The c-axis lattice thermal conductivity at 300 K of AlInO3 (R3m) depends on the biaxial strain in the (0001) plane. The setting at which it reaches 25.2 W/(m K), within 0.1 W/(m K), is located here by calculations with PBEsol in VASP. It should be understood that results can be obtained solely at -1.5, -1, -0.5 and 0 %.

The search begins at -1.5 %, where the value obtained is 26.0 W/(m K).

The first run used a setting at one end of the available range, and its result was too high. Only settings on one side therefore remain, and the next run uses -1 %, which gives 25.2 W/(m K).

The result is thus close enough to the target, and the search is complete after two runs.